### Screening crystals that contain nickel for a target net spin moment per atom

Our question: which of 9 crystals that contain nickel has a net spin moment per atom of 1.138 μB, within 0.050 μB? We calculate the net spin moment per atom for one candidate at a time, with rVV10 in VASP 6.6.1. Each candidate's mean nearest-neighbour distance is known from earlier calculations. The table lists them.

```
candidate          mean nearest-neighbour distance (Å)
NiPS3 (C2/m)                                     2.141
MnCoNiSn (F-43m)                                 2.628
FeNiH4O4 (P2/m)                                  1.207
MnCoNiGe (F-43m)                                 2.520
CoNi (R-3m)                                      2.492
CdNiCl4 (C2/m)                                   2.480
MnCoNiSi (F-43m)                                 2.462
MnCoNiPb (F-43m)                                 2.686
Al4CoNi3 (P4/mmm)                                2.501
```

We can use a trend seen in crystals that contain nickel. Those with a larger mean nearest-neighbour distance mostly have a larger net spin moment per atom. Candidate one is CdNiCl4, with a result of 0.333 μB. With the result below the target, the search moved to MnCoNiSn, whose mean nearest-neighbour distance is larger at 2.628 Å, and obtained 1.248 μB. Since the value exceeds the target, the next candidate should have a smaller mean nearest-neighbour distance. This is MnCoNiGe, at 2.520 Å, which yields 1.201 μB. Too high, so the next pick has a smaller mean nearest-neighbour distance. That is CoNi, at 2.492 Å, and it comes out at 1.152 μB. We have found the crystal we were looking for. The search is over.